Which of the crystals that contain gallium has the wanted band gap

Here the candidates are 13 crystals that contain gallium, and the target is a band gap of 0.249 eV within 0.040 eV. We compute it with WC in FLEUR for one crystal at a time. Each crystal structure was first relaxed with PBE+D3(BJ), and the calculations started from these geometries.

For each candidate we already have the mean atomic mass, which is shown here.

\begin{tabular}{lr}
\hline
candidate & mean atomic mass (u) \\
\hline
GaCuBr2Cl2 (Cm) & 60.7 \\
GaInS2 (P6\_3mc) & 62.2 \\
Ga2SeS (P-3m1) & 62.6 \\
GaSbTeSe2 (R3m) & 95.4 \\
GaInSeS (R3m) & 73.9 \\
Ga2TeSe (R3m) & 86.5 \\
Ga2TeSe (P6\_3mc) & 86.5 \\
Ga3InSe3S (P3m1) & 74.1 \\
Ga2SeS (P6\_3mc) & 62.6 \\
GaIn3Se3S (P3m1) & 85.4 \\
Ga4Se3S3 (P2/m) & 61.2 \\
Ga4Tl4Se5S3 (P3m1) & 99.2 \\
Ga4Se3S (P3m1) & 68.5 \\
\hline
\end{tabular}

For crystals that contain gallium, earlier results suggest a simple rule: a higher mean atomic mass usually means a smaller band gap. We let this rule steer the search.

Starting with Ga3InSe3S, we find a band gap of 0.585 eV. That is too high, so the next candidate has a higher mean atomic mass: Ga2TeSe (R3m), with 86.5 u. It gives 0.275 eV. We have found the crystal we were looking for, after two runs.